# Search among crystals that contain barium for a given Young's modulus

A Young's modulus of 192 GPa, with a tolerance of 7 GPa, is to be found among 8 crystals that contain barium. Each candidate is calculated separately with SevenNet-0 in SevenNet. For each candidate, formation energy is already known from earlier calculations and is listed here:

| candidate | structure | formation energy (eV/atom) |
|---|---|---|
| BaNaNb2O6 | P4/mmm | −2.631 |
| BaAlGaH2O3 | P-62c | −1.701 |
| BaHf2PbO6 | Pmm2 | −3.010 |
| Ba2Zr3PbO9 | P4/mmm | −2.981 |
| Ba4MgCdSn2 | R-3m | −0.490 |
| Ba2IN | R-3m | −1.154 |
| BaSrRu2O6 | Amm2 | −1.713 |
| BaCaF4 | R-3m | −3.832 |

Previous results on crystals that contain barium were used as a guide. For these, a higher formation energy has mostly been accompanied by a lower Young's modulus.

1. A first calculation for Ba2IN yields 38 GPa.
2. To bring the result up, BaHf2PbO6 was tried, having a lower formation energy of −3.010 eV/atom. It gives 194 GPa.

With the target of 192 GPa matched within tolerance, the search ends at this crystal after two runs.